Finding the thickness of a film with (010) faces that gives MoP2 (Cmc2_1) the wanted mean nearest-neighbour distance

We're searching for the thickness of a film with (010) faces that gives MoP2 (Cmc2_1) a mean nearest-neighbour distance of 2.2754 Å, plus or minus 0.0006 Å, by running r2SCAN in VASP 6.6.1 at several settings. The set of possible runs is limited to 5.6, 11.1, 16.7 and 22.3 Å.

Starting at 16.7 Å, the result is 2.2647 Å. That's too low, but one run doesn't tell us which way to go, so we try 22.3 Å next. It gives 2.2640 Å. Wrong direction. So we switch to the other side and try 11.1 Å, which gives 2.2648 Å. We're closer but still short of the target, so we go on to 5.6 Å. That gives 2.2756 Å. This result is within the tolerance, which ends the search.